# Searching crystals that contain tin for a wanted band gap

The question here is which of 10 crystals that contain tin reaches a band gap of 0.520 eV, give or take 0.030 eV. We calculated the band gap one candidate at a time, using LDA in SIESTA.

Here are the volumes per atom of all the candidates, as found in earlier calculations.

```
candidate  structure  volume per atom (Å³)
SiSnC2           R3m                  13.0
SnS             Pnma                  23.1
LiScAuSn       F-43m                  17.5
MgSnPb          Fmmm                  25.5
TaSn2SbO6       I4/m                  13.8
TiSnS4          P2/m                  19.7
SnSeS         P6_3mc                  23.5
TiSnSe2S2       P3m1                  21.7
SiSnAs2        I-42d                  23.2
GeSnO4          Cmmm                  10.8
```

To pick candidates, we used a trend from earlier results for crystals that contain tin. There, a larger volume per atom mostly comes with a smaller band gap.

First we calculated LiScAuSn: 0.000 eV. That falls short of the target. Moving to a smaller volume per atom, we tried GeSnO4 at 10.8 Å³, which gives 0.651 eV. Following a straight line through the last two points, the target should be at a volume per atom of roughly 12.1 Å³. SiSnC2 (13.0 Å³) is the closest remaining candidate, and it gives 0.903 eV. With SiSnC2 the value moved the wrong way, even though the rule of thumb said otherwise. The volume per atom alone does not settle it, so we went on. Since the result is too high, the next candidate should have a larger volume per atom. TaSn2SbO6, at 13.8 Å³, gives 0.506 eV. This matches 0.520 eV within the tolerance, so the search is over.